Which of 15 crystals of four elements has a transverse speed of sound of 4.282 km/s, within 0.100 km/s? The transverse speed of sound is calculated with PBEsol in VASP 6.6.1 for one candidate at a time.

Earlier calculations provide the volume per atom for all candidates. These values are collected below.

| candidate | volume per atom (Å³) |
|---|---|
| Mg4TiSnO8 (F-43m) | 10.90 |
| Al2In2SeS3 (Pm) | 22.17 |
| Zr2SiGeO8 (I-4) | 10.10 |
| MnCoIrSi (F-43m) | 12.16 |
| Sc2GaInO6 (P-3m1) | 12.18 |
| YZnAgP2 (P3m1) | 18.66 |
| Rb2K2ZnP2 (R3m) | 35.29 |
| LuAlIn2O6 (R3) | 11.63 |
| Al3GaInAs5 (Cm) | 23.83 |
| SrCaCd4P4 (C2/m) | 22.47 |
| Nb4Co4SnPb3 (P-43m) | 17.60 |
| CaMg2BiN (P4/mmm) | 18.92 |
| LuY3Ni4Sb4 (P-43m) | 20.35 |
| Na2LiCo3O6 (C2/m) | 8.89 |
| CsKCdSe2 (P-4m2) | 34.39 |

Among crystals of four elements, a larger volume per atom mostly goes with a smaller value of transverse speed of sound, according to earlier results. The search makes use of this.

1. The first candidate is SrCaCd4P4, with a transverse speed of sound of 2.683 km/s.
2. To raise the value, the next candidate is Na2LiCo3O6, with a smaller volume per atom of 8.89 Å³. Its result is 4.243 km/s.

This crystal fulfils the condition, which concludes the search.